**Screening crystals that contain tin for a target Debye temperature**

Which of 17 crystals that contain tin has a Debye temperature of 448 K, within 20 K? To find out, we calculate the Debye temperature for one candidate after another with MACE-MPA-0+D3(BJ) in MACE. Each candidate's mean atomic mass is known in advance, as shown in the following table.

```
candidate          structure  mean atomic mass (u)
TiSi2SnO8                 C2                    29
Si3SnO8                 Immm                    28
SnSiO4                I4_1md                    35
Ba2Zr3HfSn2O12            Cm                    58
Sr2HfSnO6               P4/m                    57
Ba3ZrSn2O9              Cmmm                    59
ZrSi2Ge4SnO16             Cm                    34
Zn2Sn2As3P                C2                    78
HfTi2SnO8               Imm2                    43
Sr2ZrSnO6               Amm2                    48
SrCaSn2O6              Fm-3m                    46
Ti2SnPbO6             P4/mmm                    52
SiGe2SnO8               Cmmm                    35
Hf2GeSnO8                 Pm                    56
TiNiSn          half-Heusler                    75
Ba4Hf2TiSnO12         I4/mmm                    63
HfTiSn2S8               C2/m                    60
```

Since earlier results for crystals that contain tin show that those with a higher mean atomic mass mostly have a lower Debye temperature, we let the mean atomic mass guide which candidate comes next. The first candidate is SnSiO4, and its Debye temperature comes out as 609 K. That is too high, so a crystal with a higher mean atomic mass is next: Sr2ZrSnO6, whose mean atomic mass is 48 u. It gives 461 K. This is the crystal we were looking for, so the search ends here, after two runs.